The task is to determine the share of Si replaced by Ge that brings the band gap of SiO2 (P4_32_12) to 5.7 eV within 0.1 eV. All runs use HSE06 in VASP. Structural relaxation was done separately, with PBEsol, prior to these calculations. Runs are available only at the following settings: 0, 25, 50, 75 and 100 %.

The first run, at 50 %, gives 6.3 eV. The value is too high, and the direction of change is not yet known. A second run at 0 % gives 7.4 eV.

Drawing a straight line through the last two points puts the target near 77 %. The run at 75 %, the closest available setting, gives 5.7 eV. This is within tolerance of the target, and the search ends.